### Finding the pressure that gives Sr2HfSnO6 (Fm-3m) a set lattice parameter a

The lattice parameter a of Sr2HfSnO6 (Fm-3m) depends on the pressure. We look for the setting that gives 8.242 Å, within 0.005 Å. Each run uses PBE in VASP. The runs exist for 0, 2, 4 and 6 GPa, and for no other settings.

We begin with 2 GPa. This gives 8.211 Å. Here pressure usually shortens the lattice parameters. Our result is too low, so 0 GPa is the sensible next step. It yields 8.245 Å. We are within the tolerance now, and the search stops after two runs.